We want a volume per atom of 27.01 Å³ for In2Se3 (P-3m1), within 0.02 Å³. The setting to change is the strain along [1-100] under uniaxial stress. All runs are rVV10 calculations in VASP 6.6.1. We can only run the calculation at -1, 0, +1 and +2 %. No other settings are available.

We start at 0 %. The result is 27.10 Å³. So far the result is too high. Because stretching a crystal usually gives it more volume, the next setting is -1 %. It gives 27.00 Å³. That is within the tolerance, so the search stops here.